Sought: a crystal among 17 crystals of three elements with a formation energy of -1.823 eV/atom, to within 0.090 eV/atom. Calculations use PBE+U in VASP 6.6.1, one candidate after another.

Already available for each candidate is its mean atomic mass, as follows.

| candidate | mean atomic mass (u) |
|---|---|
| NiAs3O9 (Cc) | 32.9 |
| CrAg4F7 (F-43m) | 51.4 |
| Gd2Mo3Si4 (P2_1/c) | 79.4 |
| EuInRh (Pnma) | 123.2 |
| Eu2Ru5Ge9 (I4/mmm) | 91.4 |
| CaV4O9 (P4/n) | 27.7 |
| Eu2CdSe3 (Pnma) | 108.9 |
| Nb2Co4O9 (P-3c1) | 37.7 |
| CdCo7O8 (Cm) | 40.8 |
| Eu4Br6O (P6_3mc) | 100.3 |
| EuPt5Sn (R-3) | 178.0 |
| KVF5 (Pmc2_1) | 26.4 |
| Gd3ZnGe2 (Pnma) | 113.7 |
| CaNi2O3 (Immm) | 34.2 |
| CsFe2F5 (C2/c) | 42.4 |
| Fe3Si2O8 (P2_1/c) | 27.1 |
| LiCrF5 (P2_1/c) | 22.0 |

Among crystals of three elements, a higher mean atomic mass mostly goes with a higher formation energy, according to earlier results. The choice of candidate follows this.

Calculated first, KVF5 gives a formation energy of -3.155 eV/atom.

Since the value is too low, Eu2Ru5Ge9 follows, with its higher mean atomic mass of 91.4 u. The result is -0.154 eV/atom.

The last two results, joined by a straight line, suggest a mean atomic mass of about 55.3 u. Among the remaining crystals, CrAg4F7 at 51.4 u is closest. It gives -1.797 eV/atom.

It is therefore the crystal that was sought, and no further candidates need checking.